Which of 12 crystals of space group P4mm has a bulk modulus of 241.3 GPa, within 7.0 GPa? We compute the bulk modulus one candidate at a time with SevenNet-l3i5 in SevenNet. Earlier calculations give the volume per atom of each candidate:

| candidate | volume per atom (Å³) |
|---|---|
| Sr2TiPbO6 | 15.061 |
| CsNbO3 | 18.948 |
| Sc2TaNbFe2Ru2 | 15.539 |
| NbCr2MoN2 | 11.188 |
| WSeO6 | 13.573 |
| EuPd2AsP | 18.713 |
| LaCeTa2Te2 | 29.616 |
| HfTi3CN3 | 10.400 |
| Zr2V2SiGe | 16.793 |
| ZnCuSn2O4 | 16.226 |
| Mg2ZnHgO4 | 11.816 |
| CoNiCu2 | 11.315 |

The choice is guided by earlier results for crystals of space group P4mm: where the volume per atom is larger, the bulk modulus is mostly lower.

The first candidate is HfTi3CN3, with a bulk modulus of 275.8 GPa.

Since the value is too high, we pick WSeO6 with its larger volume per atom (13.573 Å³) and obtain 85.3 GPa.

The last two results, joined by a straight line, suggest a volume per atom of roughly 10.975 Å³. The remaining candidate nearest to it, NbCr2MoN2 at 11.188 Å³, yields 188.5 GPa.

After three runs, the search stops without a find. Going by the results and the search rule, the volume per atom should be between 10.400 Å³ and 11.188 Å³, and none of the remaining candidates has a value in that range. The closest was HfTi3CN3, with 275.8 GPa.